This section looks among 11 crystals that contain iodine for one whose volume per atom lies within 0.900 Å³ of 23.490 Å³. Each candidate was calculated in turn with r2SCAN in the unnamed code.

The search draws on the known mean atomic mass of each candidate, given in this table.

```
candidate                  mean atomic mass (u)
RbGeI3 (cubic perovskite)                107.76
Na2HgSI (P4/mmm)                          81.11
AuI (wurtzite)                           161.94
In2ICl (P4/mmm)                           98.00
Cs2RbSn3I9 (P-3m1)                       123.30
Cu3IBr2 (P-3m1)                           79.56
Cs2SnI6 (Fm-3m)                          127.33
Sc8P3I3 (C2/m)                            59.52
Rb2LiSbI6 (Fm-3m)                        106.10
InI (Cmcm)                               120.86
LaPd3I2N2 (Cc)                            92.50
```

The choice was guided by earlier results for crystals that contain iodine, in which a higher mean atomic mass mostly came with a larger volume per atom.

1. I began with RbGeI3, which gave 40.947 Å³.
2. This is too high, so I turned to a crystal with a lower mean atomic mass: Sc8P3I3, whose mean atomic mass is 59.52 u. It gave 23.758 Å³.

That places the crystal within the tolerance, and the search among the candidates ended there.